Using r2SCAN in VASP 6.6.1, we search for the share of Si replaced by Ta at which the mean nearest-neighbour distance of SiGe (zinc blende) equals 2.438 Å to within 0.004 Å. The only settings at which we can run the calculation are 0, 25, 50, 75 and 100 %.

We begin at 0 %, where the calculation yields 2.401 Å.

A value that is too low at an end of the range tells us which way to go, since settings exist on one side only. The next step is 50 %, and this run gives 2.449 Å.

Because the target sits between the results at 0 % and 50 %, we next try 25 %, between those settings, and find 2.439 Å.

This meets the target of 2.438 Å within the tolerance, which brings the search to an end.

Between the runs, interpolation puts the point of exactly 2.438 Å near 24.3 %.